## The share of Sb replaced by As at which Al4BiSb3 (P-4m2) reaches a target lattice parameter c

Runs with PET-OMAD-S in UPET are used to find the share of Sb replaced by As at which Al4BiSb3 (P-4m2) has a lattice parameter c of 11.7943 Å, to within 0.0300 Å. Calculations are available only at the following settings: 0, 33.3, 50, 83.3 and 100 %.

The first run, at 0 %, gives 12.4253 Å. The search proceeds to 33.3 % and obtains 12.1835 Å. This follows from the first run, made at the edge of the range, having returned too high a value, which left only one side to explore. The last two runs, joined by a straight line, point to about 87 %. The nearest setting that can be used is 83.3 %, giving 11.9004 Å. That moved towards the target without reaching it, so the search goes further, to 100 %, which gives 11.8102 Å. That is close enough to 11.7943 Å, and no further runs are made. In total four runs were needed.